This search asks which of 13 crystals that contain arsenic has an effective hole mass of 0.171 mₑ, within 0.010 mₑ. We calculate the effective hole mass with r2SCAN in VASP 6.6.1, one candidate at a time. Earlier calculations give the minimum direct gap of each candidate, listed below.

```
candidate,structure,minimum direct gap (eV)
ZnAlAsSe,R3m,2.0
AlGa2As2P,P3m1,1.5
Ga2BSbAs2,P3m1,1.0
AlGa4As5,I-4,1.3
Al2AsP,Cm,2.2
GaAlAs2,Pmc2_1,1.5
B5As2P3,C2,2.4
AlB2As3,Imm2,1.2
Ga3In2As5,Cm,0.4
Al3InAs2P2,Pm,1.9
Al5AsP4,Cm,2.1
MgHgGe2As4,I-4,0.3
Al2GaB3As6,P3m1,0.4
```

Among crystals that contain arsenic, a larger minimum direct gap mostly goes with a larger effective hole mass, according to earlier results. The search uses this to pick candidates.

For MgHgGe2As4, the first candidate, the calculation yields 0.078 mₑ. Since the value is too low, we move to a larger minimum direct gap and calculate AlB2As3 (1.2 eV), which yields 0.243 mₑ. From a straight line through the last two points, the target lies at a minimum direct gap near 0.8 eV. The nearest remaining crystal, Ga2BSbAs2 at 1.0 eV, returns 0.149 mₑ. The results so far and the search rule suggest that the wanted crystal should have a minimum direct gap between 1.0 eV and 1.2 eV. No untried candidate falls in this range, so the search stops here. Across three runs, the closest value is 0.149 mₑ, for Ga2BSbAs2.